Runs with PET-OMat-S in UPET determine at which biaxial strain in the (010) plane the density of Si3GeSnC3 (Pm) equals 4.651 g/cm³, within 0.007 g/cm³. Our setup supports runs at -2.4, -1.6, -0.8 and 0 % only.

A first run at −0.8 % returns 4.600 g/cm³. The value so far is too low. Since stretching a crystal usually lowers its density, the search moves to −2.4 %, which gives 4.704 g/cm³. A straight line through the last two runs reaches the target at about −1.58 %. The nearest available setting is −1.6 %, which gives 4.652 g/cm³. This value falls within the tolerance, and the search concludes.